This search asks which share of S replaced by O gives NaBiS2 (I4_1/amd) a lattice parameter a of 5.7130 Å, within 0.0500 Å. The calculations are done with MACE-MPA-0 in MACE. Runs can be done at 0, 25, 50 and 100 %, but not at any setting in between or beyond.

A first calculation at 25 % yields 5.5371 Å. Since the result is too low and the direction is not yet known, we make a second run at 50 %. The result is 5.3829 Å.

That moved away from the target, so we turn around and try 0 %, which gives 5.7180 Å. This lies within the tolerance, and we stop here after three runs. Between the runs, an interpolated estimate for exactly 5.7130 Å is about 0.7 %.